The task is to find the strain along [0001] under uniaxial stress for which the mean nearest-neighbour distance of MoN (NiAs type) equals 2.186 Å, allowing 0.001 Å. Runs are done with PBE in VASP 6.6.1. Only -2.4, -1.2, 0, +1.2 and +2.4 % can be run, and nothing else is available.

Began at +2.4 % and got 2.193 Å. As the value is too high and stretching a crystal usually moves its atoms apart, the search moves to 0 %. This gives 2.179 Å. From a linear estimate the target lies at about +1.2 %. The run at +1.2 %, as near as is available, gives 2.186 Å. That meets the target of 2.186 Å within tolerance. No further runs needed.

For reference, the full list of runs, in the sequence they were done:

```
strain (%)  mean nearest-neighbour distance (Å)
2.4                                       2.193
0                                         2.179
1.2                                       2.186
```